At which pressure does the lattice parameter a of AlAs (zinc blende) come to 5.54 Å, within 0.01 Å? We find out with PBE+D4 in CP2K 2026.2. The runs exist for 0, 2, 4 and 6 GPa, and for no other settings.

The search starts at 0 GPa, with a result of 5.67 Å. Our current result is too high. Because pressure usually shortens the lattice parameters, we choose 4 GPa next. That run gives 5.58 Å. We draw a straight line through the last two results. It hits the target near 5.8 GPa. We run at 6 GPa, the closest setting, and get 5.54 Å. This is close enough. We end the search here.